### Finding the pressure at which Mg2SeS (P3m1) reaches a target density

To find the pressure that gives Mg2SeS (P3m1) a density of 2.765 g/cm³ (within 0.010 g/cm³), I ran a series of PET-OMat-S calculations in UPET. Of all the settings one might want, only 0, 2, 4 and 6 GPa can actually be computed.

The first calculation is at 0 GPa and yields 2.655 g/cm³. The value so far is too low. Since pressure raises the density, the next setting to try is 4 GPa, which gives 2.850 g/cm³. The linear estimate from the last two runs is about 2.3 GPa. The nearest setting I can use is 2 GPa, and it gives 2.759 g/cm³. That counts as a match for the target, and the search is finished after three runs.